This protocol describes a search through 13 crystals of space group R-3m for a maximum zone-centre phonon frequency without LO shift of 277.48 cm⁻¹, within 50.00 cm⁻¹. The candidates are calculated one by one with VASP at the PBEsol level. Previous calculations provide the bulk modulus of all candidates, and we summarise them in the table that follows.

```
candidate,bulk modulus (GPa)
K4CdAs2,15.97
SrSn2As2,47.50
Li4IN,36.87
CsLuF4,59.37
Sr2BN2Cl,51.22
BaPbO2,44.41
Sr2BrN,50.44
Hf2AgN3,189.46
KAuF6,17.47
RbBiTe2,27.43
Sc2GaInN4,206.25
RbScSe2,43.21
BaMgC2O6,80.13
```

Previous results for crystals of space group R-3m suggest a rule we can use here: a higher bulk modulus mostly comes with a higher maximum zone-centre phonon frequency without LO shift. We pick candidates accordingly.

We begin with CsLuF4. Result: 478.60 cm⁻¹. The value exceeds the target. A candidate with a lower bulk modulus is Li4IN (36.87 GPa), and its result is 646.06 cm⁻¹. Against expectation, the value for Li4IN moved away from the target. We keep in mind that the bulk modulus is only a rough guide and carry on. Since we are above the target, we move to a lower bulk modulus. K4CdAs2, at 15.97 GPa, gives 256.96 cm⁻¹. That meets the target of 277.48 cm⁻¹, so the search stops with this crystal.